Which biaxial strain in the (001) plane gives In3Bi2Sb (Pmm2) an in-plane stress of -0.78 GPa, within 0.10 GPa? This is determined with PBEsol in VASP. No settings other than -2, -1, +1 and +2 % are available for runs.

At -2 % the result is -1.37 GPa.

The current value is too low. It is known that more stretching needs more tensile stress. The next setting is therefore +1 %, giving 0.63 GPa.

A straight line through the last two runs reaches the target at about -1.1 %. The nearest available setting, -1 %, gives -0.73 GPa.

This meets the target within the tolerance. The search ends after three runs.

For reference, the complete sequence of runs is tabulated below.

| strain (%) | in-plane stress (GPa) |
|---|---|
| -2 | -1.37 |
| 1 | 0.63 |
| -1 | -0.73 |